Finding the pressure at which SnO2 (rutile) reaches a target lattice parameter a

Find the pressure at which SnO2 (rutile) has a lattice parameter a of 4.760 Å, within 0.002 Å. The runs use rigid-ion Morse in LAMMPS. Runs are possible only at 0, 1.5, 3 and 6 GPa.

A first run at 1.5 GPa yields 4.749 Å. Because pressure usually shortens the lattice parameters, a result that is too low calls for 0 GPa next. It gives 4.760 Å. This lies within the tolerance, so the search ends after two runs.